## Picking out one of the crystals of three elements by its volume per atom

Among 11 crystals of three elements, we look for one with a volume per atom of 16.487 Å³, within 0.500 Å³. We calculate candidates one by one with MACE-MPA-0+D3(BJ) in MACE. The table lists the mean atomic mass of each candidate, which we already know.

| candidate | structure | mean atomic mass (u) |
|---|---|---|
| SrCu2O2 | I4_1/amd | 49.34 |
| ZrSeS | P3m1 | 67.42 |
| Mg2ZnS3 | P-3m1 | 35.03 |
| Ag2SO4 | Fddd | 44.54 |
| HfCdO3 | R32 | 67.78 |
| GaBN2 | P-4m2 | 27.14 |
| In8AsP7 | Cm | 75.64 |
| W2Se3S | C2/m | 106.11 |
| Zr2Se3S | P3m1 | 75.24 |
| Hf3Si3N8 | C2 | 52.27 |
| Ti2GeO6 | C222 | 29.37 |

Earlier results on crystals of three elements point to a trend: where the mean atomic mass is higher, the volume per atom is mostly larger. This trend guides the choice.

1. First we calculate In8AsP7, which gives a volume per atom of 26.249 Å³.
2. Too high. A lower mean atomic mass should help, so we try Mg2ZnS3 (35.03 u) and get 16.590 Å³.

This crystal meets the requirement, and we end the search.